Target: a density of 4.154 g/cm³ for Si5Ge2Sn3 (Cm), within 0.005 g/cm³. Parameter: biaxial strain in the (001) plane. Method: GFN1-xTB in tblite. Calculations are available only at the following settings: 0, +1, +2 and +3 %.

Run 1 at 0 % gives 4.231 g/cm³. So far the value is too high. It is known that stretching a crystal usually lowers its density. The next setting is therefore +1 %, which gives 4.193 g/cm³. The linear estimate is +2.0 %. The next run is therefore at +2 %, and it gives 4.156 g/cm³. The deviation from the target is within the tolerance, which ends the search.